## Searching crystals of space group C2 for a given formation energy

The search covers 11 crystals of space group C2. Goal: a formation energy of -0.4377 eV/atom, within 0.0900 eV/atom. Each candidate is run separately with LDA in SIESTA 5.4.2.

Earlier calculations give the volume per atom of each candidate:

```
candidate      volume per atom (Å³)
Al3Ga4As7                    22.545
TaNb3P4                      15.307
Cd2Sn2AsP3                   25.354
Si8Ge2SnC                    19.243
Al2Cu2TeS3                   19.610
Al2GaIn2As5                  24.480
In2CuAgTe2Se2                28.102
Ga2Au2TeS3                   22.183
Te8S                         30.517
YInGe2O7                     13.107
V2MnNiO7                     11.150
```

In earlier results on crystals of space group C2, volumes per atom and formation energies mostly rise together: a larger volume per atom, a higher formation energy. That guides the choice.

First up: In2CuAgTe2Se2. Result: -0.2271 eV/atom.

The last result is above the target, so the search moves to a smaller volume per atom. Cd2Sn2AsP3, with 25.354 Å³, gives -0.0582 eV/atom.

Against the tendency, Cd2Sn2AsP3 landed further from the target. Clearly volume per atom alone does not decide. To bring the value down, the next candidate has a smaller volume per atom: Al3Ga4As7 (22.545 Å³). It returns -0.4002 eV/atom.

This is the crystal that was looked for.